Problem: find the pressure for which the mean nearest-neighbour distance of ZrSi3O8 (R3m) is 1.6474 Å, within 0.0004 Å. Method: calculations with WC, carried out in SIESTA 5.4.2. The available settings are 0, 0.5, 1, 1.5 and 2 GPa, and no other values can be run.

A first run is made at 0 GPa, and it gives 1.6495 Å.

The value so far is too high. Since pressure usually brings the atoms closer together, the next setting to try is 0.5 GPa, which gives 1.6473 Å.

The search is therefore complete after two runs, with the result within the tolerance.

If we interpolate between the runs, exactly 1.6474 Å corresponds to about 0.477 GPa.